It was to be determined at which strain along [100] under uniaxial stress the density of SiGe (Cm) comes to 3.81 g/cm³ within 0.01 g/cm³. Calculations were performed with UPET at the PET-OMat-S level. For this search, computations are limited to the settings -3, -1.5, 0, +1.5 and +3 %.

The starting point was +1.5 %, for which 3.78 g/cm³ was found. So far the result is too low. It is known that stretching a crystal usually lowers its density. Accordingly, 0 % is chosen as the next setting, and 3.81 g/cm³ is obtained. This lies within the tolerance, and the search is ended.